Finding the share of O replaced by S that sets the refractive index of LaCO (C2/m)

For LaCO (C2/m), the share of O replaced by S is adjusted until the refractive index comes to 2.31, within 0.02. The refractive index is calculated with r2SCAN+D3(BJ) in the unnamed plane-wave code. Geometries were taken from an r2SCAN relaxation done beforehand. Runs are available only at 0, 25, 50, 75 and 100 %.

The first run, at 25 %, gives 2.14.

The result is too low. To learn the direction, a second run is made at 75 %. It gives 2.31. This value lies close enough to the target of 2.31. The search is complete.